Below, 11 crystals that contain silver are examined one at a time until one has a formation energy within 0.0200 eV/atom of 0.2683 eV/atom. Each formation energy is calculated with PBEsol in GPAW.

The volume per atom of each candidate is known from earlier calculations and is listed below.

| candidate | volume per atom (Å³) |
|---|---|
| K4AgAuSbAs (Cm) | 30.769 |
| Ga2CuAgTe2Se2 (C2) | 25.593 |
| CdAg2GeSe4 (Aem2) | 25.749 |
| Zn3CdCu4Ag4 (Pmm2) | 15.548 |
| CoAg (P3m1) | 13.706 |
| AgMo (Cmme) | 15.988 |
| Zn3Ag3GeSn (Pm) | 17.174 |
| NiAg (P4/mmm) | 13.454 |
| CaAg (Cmcm) | 25.866 |
| Cu3Ag3Sn2 (Pmm2) | 16.136 |
| Ag2AuBi2 (Cmce) | 22.609 |

We rely on a trend seen in earlier results for crystals that contain silver. Those with a larger volume per atom mostly have a lower formation energy. The search begins with K4AgAuSbAs, and the result is −0.4308 eV/atom. Since the value falls short of the target, CoAg was taken next because of its smaller volume per atom of 13.706 Å³. The result is 0.2595 eV/atom. This crystal meets the target of 0.2683 eV/atom, and the search stops after two runs.